## Effect of biaxial strain in the (0001) plane on the density of TiMoN2 (P-6)

The aim is the biaxial strain in the (0001) plane giving TiMoN2 (P-6) a density of 6.85 g/cm³, within 0.01 g/cm³, found by r2SCAN calculations in VASP. Results are available solely for -0.8, 0, +0.8 and +1.6 %.

At +1.6 % the result is 6.61 g/cm³. With the current value too low, the search moves to 0 %, because stretching a crystal usually lowers its density. This setting gives 6.77 g/cm³. A linear estimate places the target at about −0.80 %. The run at the nearest setting, −0.8 %, yields 6.85 g/cm³. As this lies within the tolerance, no further runs are needed. The search took three runs.

The runs described above are listed below in the order performed.

| strain (%) | density (g/cm³) |
|---|---|
| 1.6 | 6.61 |
| 0 | 6.77 |
| −0.8 | 6.85 |